At which thickness of a hydrogen-capped film with (11-20) faces does the electron affinity of Si2GeSn (R3m) come to 3.5 eV, within 0.1 eV? I answered this with calculations using PBE+D3 in CP2K. Prior to these calculations, the crystal structures were relaxed with r2SCAN. Only 4.1, 6.2, 8.3 and 10.3 Å can be used as settings.

At 4.1 Å, the first calculation yields 2.9 eV. The value from the first run, taken at an end of the range, was too low. The settings left to try all lie on the same side of it. Of these, 6.2 Å is next, with a result of 3.2 eV.

The change was in the right direction but too small. Going further, to 8.3 Å, gives 3.3 eV. The last step went in the right direction but not far enough, so I continued to 10.3 Å. It gives 3.5 eV. That is close enough to the target of 3.5 eV, and no further runs were needed.